# ZrHf4CN4 (R3m): setting the in-plane stress by changing the biaxial strain in the (0001) plane

The target is an in-plane stress of 7.750 GPa for ZrHf4CN4 (R3m), with a tolerance of 0.800 GPa. The biaxial strain in the (0001) plane is varied, and each setting is calculated with PET-MAD-S 1.6 in UPET. Only the values -2, -1, +1 and +2 % can be sampled in the calculations.

The starting point is +1 %. It gives 3.856 GPa. The value so far is too low. We know that more stretching needs more tensile stress. The next run therefore used +2 %. It gave 7.648 GPa. This is within the tolerance of the target. The search ends here.